This search runs through 9 films that contain aluminium one at a time, calculating the band gap with PBEsol in VASP 6.6.1, until one gives 3.2 eV within 0.1 eV.

The table lists the mean nearest-neighbour distance of every candidate, taken from earlier calculations.

| candidate | crystal structure | film | mean nearest-neighbour distance (Å) |
|---|---|---|---|
| AlGa2Sb2As(100) | I-4m2 | 10.7 Å | 2.730 |
| AlFe2B2(100) | Cmmm | 4.3 Å | 1.978 |
| AlInP2(110) | I-42d | 6.0 Å | 2.384 |
| Ta7Al2W5(100) | – | 11 Å, Al at the surface | 2.703 |
| Li4TaAlO6(010) | Amm2 | 10.3 Å | 1.857 |
| Al2Ga3Sb3As2(010) | Cm | 4.2 Å | 2.475 |
| ScAl3In2N6(10-10) | P31m | 9.8 Å | 1.915 |
| TiAlRu2(110) | Heusler | 8.5 Å | 2.534 |
| LaAlTe3(100) | I-4m2 | 8.8 Å | 2.740 |

Previous results on films that contain aluminium indicate that the band gap is mostly smaller when the mean nearest-neighbour distance is larger. This trend directs the search.

Run 1: AlInP2(110), with a band gap of 0.7 eV. This is too low, so the next candidate has a smaller mean nearest-neighbour distance: Li4TaAlO6(010), with 1.857 Å. It gives 3.2 eV. With this result inside the tolerance, the crystal is identified and the search is complete after two runs.